Which of 13 crystals that contain nitrogen has a band gap of 2.09 eV within 0.10 eV? To answer this, the band gap was calculated candidate by candidate using LDA in GPAW 26.7.0. Structural relaxation was carried out beforehand with PBE. Each candidate is listed below with its mean atomic mass, which was available before the search.

<table>
<tr><th>candidate</th><th>mean atomic mass (u)</th></tr>
<tr><td>Zr2Hf3N5 (C2/m)</td><td>79</td></tr>
<tr><td>AlGa5N6 (P3m1)</td><td>38</td></tr>
<tr><td>AlGa5Sb3N3 (Pm)</td><td>65</td></tr>
<tr><td>ZrSi5N8 (Pm)</td><td>25</td></tr>
<tr><td>AlIn3N4 (P-43m)</td><td>53</td></tr>
<tr><td>YAlB2N4 (Pm)</td><td>24</td></tr>
<tr><td>ScHfN2F (P-6m2)</td><td>54</td></tr>
<tr><td>Ga4P3N (Cm)</td><td>48</td></tr>
<tr><td>ScAlB2N4 (Pm)</td><td>19</td></tr>
<tr><td>Al4GaN5 (C2/m)</td><td>25</td></tr>
<tr><td>Sc2AlIn3N6 (P1)</td><td>45</td></tr>
<tr><td>Si3N4 (I-43d)</td><td>20</td></tr>
<tr><td>Al3As2N (P3m1)</td><td>41</td></tr>
</table>

The choice of candidates relied on earlier results for crystals that contain nitrogen, in which the band gap is mostly smaller where the mean atomic mass is higher.

Starting with Sc2AlIn3N6, the band gap comes out as 1.65 eV. The value lies below the target. AlGa5N6, whose mean atomic mass is lower at 38 u, was calculated next and gives 2.10 eV. With this result within the tolerance, the search is complete. It required two runs.